## Setting the lattice parameter a of Cu2ZnSnSe4 (I-4) by varying the pressure

Which pressure gives Cu2ZnSnSe4 (I-4) a lattice parameter a of 5.734 Å, allowing 0.003 Å? The answer comes from calculations with MACE-MPA-0, run in MACE. Runs can only be done at 0, 0.5, 1 and 2 GPa. Nothing in between is available.

At 0 GPa, the first calculation yields 5.751 Å. The value so far is too high. Since pressure usually shortens the lattice parameters, the next run moves to 0.5 GPa, which gives 5.734 Å. This meets the tolerance, which ends the search after two runs.